**Finding the strain along the line at right angles to a shortest lattice vector under uniaxial stress that gives BiSbTe3 (single layer) a chosen electron affinity**

The aim is to find the strain along the line at right angles to a shortest lattice vector under uniaxial stress at which BiSbTe3 (single layer) has an electron affinity of 3.782 eV, within 0.010 eV. Each run is an LDA calculation in PySCF. The crystal structures were relaxed beforehand with PBEsol. The search is limited to the settings -1.5, -0.75, 0, +0.75 and +1.5 %, since runs are possible there and nowhere else.

The search starts at +1.5 %. The result is 3.988 eV.

The first run used a setting at one end of the range, and its result was too high. Only settings on one side of it remain. The next run uses +0.75 % and gives 3.924 eV.

By a linear estimate from the last two runs, the target lies at about −0.91 %. The next run uses the nearest setting, −0.75 %, and gives 3.819 eV.

Drawing a straight line through the last two results puts the target near −1.28 %. The next run is at −1.5 %, the nearest setting available, and gives 3.782 eV.

That lies within the tolerance around the target of 3.782 eV. The search stops here.